For TiO2 (anatase), the shortest interatomic distance should come to 1.952 Å, within 0.001 Å, and the task is to find the pressure that does this. Calculations are made with PBE in the unnamed plane-wave code. The calculations can be set up at -2, -1, 0, 0.3, 0.7, 1.5, 4.2, 7.5, 10 and 18 GPa, and at no other settings.

At 10 GPa the result is 1.919 Å. The value so far is too low. Since pressure usually brings the atoms closer together, the next run moves to 7.5 GPa, which gives 1.925 Å. The straight line through the two latest points crosses the target at roughly −3.75 GPa. At −2 GPa, the nearest setting, the value is 1.952 Å. This meets the target of 1.952 Å within the tolerance, which ends the search.